Which of the crystals of three elements had the wanted density

The goal was to find, among 10 crystals of three elements, a crystal with a density of 4.53 g/cm³, give or take 0.20 g/cm³. Candidates were calculated one by one with PBEsol in SIESTA 5.4.2.

The table gives the mean atomic mass of each candidate, known in advance.

```
candidate         structure  mean atomic mass (u)
SrSnO3     cubic perovskite                  50.9
Al3WN2                 Imm2                  48.8
Mo2S3O3                C2/m                  42.0
B5As4N                  R3m                  36.8
LiTaO3               P4/mbm                  47.2
Ca3Cd2Hg              P-3m1                  90.9
K2SiF6                Fm-3m                  24.5
Al7GaAu4                R3m                  87.2
Al2SbAs               P-4m2                  62.7
CaHF                 P4/nmm                  20.0
```

This rule held for crystals of three elements in earlier results: those with a higher mean atomic mass mostly had a higher density. It shaped the order of the search.

CaHF was calculated first. Its density came to 2.53 g/cm³.

Since the value was below the target, LiTaO3 was tried next, with a higher mean atomic mass of 47.2 u. The result was 6.98 g/cm³.

Fitting a straight line to the two latest results gave a mean atomic mass of about 32.2 u. The nearest remaining candidate, B5As4N with 36.8 u, yielded 4.94 g/cm³.

Since the value was above the target, K2SiF6 was tried next, with a lower mean atomic mass of 24.5 u. The result was 2.91 g/cm³.

Here the trail went cold. The wanted crystal, going by the results and the rule that had shaped the search, needed a mean atomic mass between 24.5 u and 36.8 u. Every candidate still waiting to be tried fell outside those bounds. Of all the crystals computed, B5As4N's value of 4.94 g/cm³ had been the closest.